Question: at which biaxial strain in the (010) plane does the strain normal to the plane of Si5Ge6Sn (C2) reach 1.428 %, within 0.100 %? Answered with PBE calculations in VASP 6.6.1. Only the settings -2, -1, +1 and +2 % are open for runs.

At +1 % the calculation gives -0.739 %. Current value: too low. It is known that a crystal that is stretched in a plane usually gets thinner across it. This points to -1 % as the next setting, and it gives 0.732 %.

On a straight line through the last two runs, the target falls at about -1.9 %. The run at -2 %, closest to that, gives 1.465 %. This is within the tolerance, so the search ends.

Runs, in the order made:

<table>
<tr><th>strain (%)</th><th>normal strain (%)</th></tr>
<tr><td>1</td><td>-0.739</td></tr>
<tr><td>-1</td><td>0.732</td></tr>
<tr><td>-2</td><td>1.465</td></tr>
</table>